This search goes through 10 crystals of space group F-43m, calculating one net spin moment per atom at a time with LDA in FLEUR, until one comes within 0.05 μB of 0.78 μB. For the structure relaxation, PBEsol was used, which is not the method behind the values shown here.

From earlier calculations, the candidates have the following values of density of states near the Fermi level.

```
candidate  DOS within 0.2 eV of the Fermi level (states/eV per atom)
Mn2CoGe                                                         0.88
MnCoAgGe                                                        0.82
MnAgPtGe                                                        0.39
MnNiRhSn                                                        0.77
MnCoRhGe                                                        0.40
LiDyPd4                                                         3.10
MnNiAgGe                                                        0.49
TaNbCo4                                                         1.54
NiCu2Pt                                                         1.02
MnFeAgGe                                                        0.81
```

Among crystals of space group F-43m, earlier results suggest that the net spin moment per atom is mostly smaller when the density of states near the Fermi level is higher. The search makes use of this trend. The search starts with MnCoAgGe, which gives 0.95 μB. Too high. The next choice is NiCu2Pt, with a higher density of states near the Fermi level of 1.02 states/eV per atom, and it yields 0.00 μB. The linear estimate from the last two results is a density of states near the Fermi level of about 0.86 states/eV per atom. The closest remaining candidate is Mn2CoGe, with 0.88 states/eV per atom, and it yields 0.75 μB. That is close enough to 0.78 μB, and the search among the crystals is complete.